Target: an electron affinity of 3.556 eV for Al2CS (R3m), with a tolerance of 0.040 eV. We vary the thickness of a film with (11-20) faces and calculate each case with r2SCAN+D3(BJ) in GPAW 26.7.0. The atoms sit where a prior PBE relaxation put them. Any run has to use one of 3.5, 6.9, 10.4 and 13.8 Å. Settings in between are not available.

Run one, at 13.8 Å: 3.712 eV. The first run used an end of the available range and gave a value above the target. Only settings on one side remain, so 6.9 Å is run next. It gives 3.557 eV. The result matches 3.556 eV within the tolerance, which ends the search after two runs.